Search among crystals of three elements for a crystal with the wanted minimum direct gap

We search 11 crystals of three elements for a minimum direct gap of 6.2 eV, within 0.1 eV, running LDA+U in VASP 6.6.1 on a single candidate at each step. All calculations use structures relaxed beforehand with PBEsol.

For all candidates, the mean atomic mass is available beforehand, as listed below.

```
candidate          mean atomic mass (u)
ZnCd2Te3 (I-4m2)                  112.2
K2CrO4 (Cmcm)                      27.7
SiCO4 (P2_1)                       17.3
TiGeO4 (I4_1/a)                    30.7
Mg2Pt3O8 (P6_3mc)                  58.6
HfZnO3 (R3c)                       58.4
KInSe2 (I-42d)                     78.0
FeTeS (Pmn2_1)                     71.8
Li2CrO4 (Cmcm)                     18.6
MgTi2O5 (Cmcm)                     25.0
SnTeO4 (Cmmm)                      51.7
```

Among crystals of three elements, a higher mean atomic mass mostly goes with a smaller minimum direct gap, according to earlier results. The search uses this to choose among the candidates. The search begins with KInSe2. Its minimum direct gap comes out at 1.2 eV. This is too low, so the next candidate has a lower mean atomic mass: SiCO4, at 17.3 u. It gives 6.2 eV. The search therefore ends with this crystal as the one sought.